The aim here is to find the pressure at which Na2ScBiSb (P4/nmm) has a change in volume per atom of -5.60 %, give or take 0.30 %. Each run uses PBEsol in SIESTA 5.4.2. For this, the options are 0.5, 1, 1.5 and 2 GPa, with nothing outside that list.

First up is 2 GPa, giving -7.09 %.

Run one used an extreme setting, and its value was too low. That leaves settings on one side only, and 1.5 GPa comes next, giving -5.52 %.

That falls within tolerance, which finishes the search in two runs.